Finding the pressure at which Si2SnCO8 (P3m1) reaches a target density

The question here is at which pressure the density of Si2SnCO8 (P3m1) reaches 2.484 g/cm³, within 0.005 g/cm³. Calculations with PET-OMat-S in UPET 0.3.1 are used to answer it. Only the settings 0, 1.5, 3, 4.5 and 6 GPa were available for the runs.

With 6 GPa as the first setting, the result is 2.561 g/cm³. It is known that pressure raises the density. With the present value too high, the next run therefore uses 3 GPa, which yields 2.510 g/cm³. Linear estimation from the last two runs gives about 1.5 GPa. Of the available settings, 1.5 GPa lies nearest, and it yields 2.484 g/cm³. Here the tolerance is met, and the search stops after three runs in total.